The search concerned Sr2NiTeO6 (C2/m): at which biaxial strain in the (001) plane would its density be 5.260 g/cm³, within 0.006 g/cm³? It was carried out with r2SCAN in the unnamed plane-wave code. Only the settings -3, -2, -1 and 0 % were open to calculation.

A first run was made at 0 %. It gave 5.188 g/cm³.

So far the result had been too low. It is known that stretching a crystal usually lowers its density. The search therefore moved to -2 %, and this gave 5.256 g/cm³.

This lay within the tolerance of the target, and the search ended there after two runs.